This entry searches 13 crystals that contain gallium for a band gap of 0.896 eV within 0.100 eV. Each candidate is calculated in turn with PBEsol+SOC in GPAW 26.7.0. All crystal structures are those relaxed with r2SCAN before the present runs. The mean atomic mass is already known for each candidate:

| candidate | structure | mean atomic mass (u) |
|---|---|---|
| YScGa2N4 | I-4 | 41.17 |
| GaCuO2 | P6_3/mmc | 41.32 |
| GaInAs2 | P-4m2 | 83.60 |
| YGaN2 | P3m1 | 46.66 |
| AlGa2Sb2P | P3m1 | 73.49 |
| Al3GaAs2P2 | Pm | 45.31 |
| GaAlN2 | P3m1 | 31.18 |
| LiGaO2 | P6_3/mmc | 27.17 |
| AlGa2SbAs2 | P3m1 | 73.01 |
| NaGaO2 | P6_3/mmc | 31.18 |
| Nb6GaPt | Pm-3 | 102.78 |
| Ga2BSbAs2 | P3m1 | 70.31 |
| GaBSbAs | R3m | 69.30 |

In earlier results for crystals that contain gallium, those whose mean atomic mass is higher mostly have a smaller band gap. The selection follows this rule, restricted to crystals that contain gallium.

Ga2BSbAs2 comes first and gives 0.569 eV. This is too low, so a crystal with a lower mean atomic mass is next: GaBSbAs, with 69.30 u. It gives 0.460 eV. Contrary to the rule of thumb, GaBSbAs moves the result away from the target, which shows that the mean atomic mass is not the only factor. The search continues. The next candidate, YGaN2, has a lower mean atomic mass of 46.66 u and gives 0.878 eV. This crystal is the one that was looked for. No further candidates are checked.